I look for a volume per atom of 18.3 Å³, within 0.4 Å³, among 14 crystals that contain palladium. Each candidate is calculated separately with PBE in VASP. Each candidate with its known mean atomic mass:

```
candidate,mean atomic mass (u)
PdB3P (Pm-3m),34
BePdP3 (P4mm),42
Pd2Ge (antifluorite),95
PdGe3 (P4mm),81
La5PdBr2 (P6/mmm),120
InPd2 (fluorite),109
Pd3PtSe4 (P4_2/m),104
Ga2PdS2 (P4/mmm),62
NaPd (Cmcm),65
Nb2PdSe4 (P2/m),87
PdSb (rock salt),114
NaPd (P-62m),65
Nb2PdSe4 (P-4m2),87
ZrPdSi4 (F-43m),52
```

Previous results for crystals that contain palladium link mean atomic mass and volume per atom. Those with a higher mean atomic mass mostly have a larger volume per atom, and I choose on that basis. The first calculation, for La5PdBr2, gives 28.8 Å³. The result is above the target, so the next pick has a lower mean atomic mass. That is BePdP3, with 42 u, and it gives 18.4 Å³. This crystal meets the target. Done after two runs.